# A search for a wanted minimum direct gap among crystals of four elements

The task is to find, among 13 crystals of four elements, a crystal with a minimum direct gap of 3.69 eV. The tolerance is 0.10 eV. The calculations use rSCAN in VASP 6.6.1, one candidate at a time. Before these calculations, the structures were relaxed with another method. That method was PBE. Before the search, the mean atomic mass is known for all candidates. Here are the values.

| candidate | structure | mean atomic mass (u) |
|---|---|---|
| Zr3Ti2Pb5O15 | R3m | 65.8 |
| Y4AsClO4 | P2/m | 53.0 |
| KInH2O2 | Amm2 | 31.3 |
| Al2Ga3Sb3As2 | R3m | 77.8 |
| MgGe2PbN4 | Cm | 54.1 |
| Mg2GeSnO6 | R3 | 33.6 |
| Ba2ZrPbO6 | P4/mmm | 66.9 |
| KLiH2O2 | Amm2 | 13.3 |
| AlGa2Sb2As | Imm2 | 80.8 |
| Sr3HfTi2O9 | P4/mmm | 45.4 |
| Ba2ZrTiO6 | P4/mmm | 51.0 |
| BaSn2PbO6 | Amm2 | 67.8 |
| MgCdSeS | R3m | 61.9 |

Earlier results for crystals of four elements help here. In them, mean atomic mass and minimum direct gap mostly move in opposite directions. The choice of candidate follows from this.

First, KInH2O2 is calculated. Its minimum direct gap is 1.67 eV.

Since the result is too low, the next candidate has a lower mean atomic mass. It is KLiH2O2, whose mean atomic mass is 13.3 u. The calculation gives 3.59 eV.

The result lies within the tolerance. So this is the crystal sought.